For Zn6WTeN8 (Pm), I searched for the strain along [001] under uniaxial stress that gives a mean nearest-neighbour distance of 1.9576 Å within 0.0005 Å, using calculations with PBEsol in VASP 6.6.1. The settings available to me were -2.4, -1.2, 0, +1.2 and +2.4 %, and no others.

At 0 %, where I began, the value came out as 1.9562 Å. The value so far was too low. Since stretching a crystal usually moves its atoms apart, I moved to +2.4 %, which gave 1.9614 Å. I drew a straight line through my last two results, which crosses the target near +0.6 %. The nearest setting available was +1.2 %, giving 1.9588 Å. My search ended without a suitable setting. The target of 1.9576 Å falls between the results of 0 % and +1.2 %, and since these are neighbours, there is nothing in between to try. The closest result is 1.9588 Å, for +1.2 %. Interpolating linearly, I would expect the target at about +0.6 %.